At which pressure does the density of W3MoTe8 (Pm) reach 9.735 g/cm³, within 0.050 g/cm³? This is determined by calculations with PBE+D3(BJ) in VASP 6.6.1. No settings other than 0, 2, 4 and 8 GPa were considered in the calculations.

First, a run at 4 GPa is performed, giving 10.013 g/cm³.

The next run used 0 GPa, which gave 9.385 g/cm³. This setting was chosen on the side indicated by physics, since pressure raises the density and the preceding value was too high.

A straight line through the last two runs reaches the target at about 2.2 GPa. The nearest available setting is 2 GPa, which gives 9.742 g/cm³.

The target 9.735 g/cm³ is thereby reached within the tolerance, and no further runs were made.